### Comparing crystals that contain silver against a target mean nearest-neighbour distance

Calculations with SCAN+rVV10, run in VASP, are made one candidate at a time to find which of 13 crystals that contain silver reaches a mean nearest-neighbour distance of 2.13 Å, within 0.03 Å. The known values of the mean atomic mass for all candidates are as follows.

<table>
<tr><th>candidate</th><th>structure</th><th>mean atomic mass (u)</th></tr>
<tr><td>InAgAuBSe4</td><td>I-4</td><td>93</td></tr>
<tr><td>AlAgS2</td><td>P3m1</td><td>50</td></tr>
<tr><td>Ag3Sn</td><td>Pmmn</td><td>111</td></tr>
<tr><td>GaAgTe2</td><td>I-42d</td><td>108</td></tr>
<tr><td>AgO</td><td>P4_2/mmc</td><td>62</td></tr>
<tr><td>CdAg2GeTe4</td><td>I-42m</td><td>114</td></tr>
<tr><td>CdAg2SnTe4</td><td>I-42m</td><td>120</td></tr>
<tr><td>In3AgSb2Te2</td><td>P-4m2</td><td>119</td></tr>
<tr><td>AlAgS2</td><td>R-3m</td><td>50</td></tr>
<tr><td>Ti3Ag</td><td>P6_3/mmc</td><td>63</td></tr>
<tr><td>AlAgO2</td><td>R-3m</td><td>42</td></tr>
<tr><td>TaAgO3</td><td>cubic perovskite</td><td>67</td></tr>
<tr><td>GaAgO2</td><td>I-42d</td><td>52</td></tr>
</table>

Earlier results for crystals that contain silver show that those with a higher mean atomic mass mostly have a larger mean nearest-neighbour distance. This guides the choice of candidates.

First in line is InAgAuBSe4, with a calculated value of 2.27 Å. Since the value is too high, we turn to TaAgO3, with a lower mean atomic mass of 67 u. The result is 2.14 Å. This crystal meets the target within the tolerance, which ends the search after two runs.